In this part I wanted to find out at which strain along [1-100] under uniaxial stress the uniaxial stress of HgCdSe2 (P3m1) reaches 0.23 GPa, within 0.05 GPa. To answer this I ran calculations with PBE in SIESTA 5.4.2. Runs were possible only at -1.5, -0.75, +0.75 and +1.5 %, so I had to choose from these values.

For a starting point I chose −1.5 %. This gave −0.48 GPa. The value so far was too low. Since more stretching needs more tensile stress, I moved to +0.75 %, which gave 0.23 GPa. Because this result is within the tolerance of the target, I did not need any further runs.